**Identifying a crystal with a target transverse speed of sound among crystals of space group P4_2/mmc**

The task was to identify which of 11 crystals of space group P4_2/mmc has a transverse speed of sound of 1.47 km/s within 0.10 km/s. The transverse speed of sound was computed successively for individual candidates with MACE-MPA-0 in MACE.

The following table gives the mean nearest-neighbour distance of the candidates, taken from earlier calculations.

| candidate | mean nearest-neighbour distance (Å) |
|---|---|
| LaTiAlPbO6 | 2.10 |
| VMn2Al | 2.51 |
| MnPtBi | 2.79 |
| HfCoNiSi2 | 2.38 |
| MnPtAs | 2.62 |
| CuO | 1.96 |
| PtS | 2.34 |
| KSrZrNbO6 | 2.21 |
| MnPtSn | 2.72 |
| MnPtGe | 2.62 |
| BaSrZrSnO6 | 2.26 |

The choice of candidates was guided by earlier results for crystals of space group P4_2/mmc, in which a larger mean nearest-neighbour distance mostly goes with a lower transverse speed of sound.

The calculation for PtS, taken first, gives 1.66 km/s.

The value lies above the target. The next candidate, HfCoNiSi2, has a larger mean nearest-neighbour distance of 2.38 Å and gives 3.18 km/s.

The outcome for HfCoNiSi2 does not follow the rule of thumb, suggesting that the mean nearest-neighbour distance accounts for only part of the variation. As the result exceeds the target, we turned to a crystal with a larger mean nearest-neighbour distance, namely MnPtBi (2.79 Å), which yields 1.47 km/s.

This crystal thus satisfies the target of 1.47 km/s within the tolerance and is the one sought.